Using GPAW with r2SCAN, we calculate the Debye temperature of 12 crystals that contain gallium one at a time, until one reaches 151.96 K within 10.00 K.

The table below lists the mean atomic mass of each candidate, which is already known.

```
candidate           mean atomic mass (u)
CsGaS2 (C2/c)                       66.7
GaAuTe2 (I-42d)                    130.5
AlGa3Sb4 (P-43m)                    90.4
Ga3As2P (P3m1)                      65.0
AlGaInSb3 (P3m1)                    96.1
Be2GaCuS4 (I-42m)                   34.9
Al2Ga2SbAs3 (Cmm2)                  67.5
GaAgHg2Te4 (I-4)                   136.1
AlGa2InAsP3 (Pm)                    56.1
GaRu (CsCl type)                    85.4
SrGaGeH (P3m1)                      57.7
AlGaAg2Te4 (I-4)                   102.9
```

The choice is guided by what earlier results show for crystals that contain gallium. Within this group, a higher mean atomic mass mostly comes with a lower Debye temperature. The first candidate is GaRu, and its Debye temperature comes out as 438.62 K. Since the value is too high, the next candidate should have a higher mean atomic mass. We take GaAgHg2Te4, with 136.1 u, which gives 156.48 K. This crystal is the one we were looking for, so the search ends here.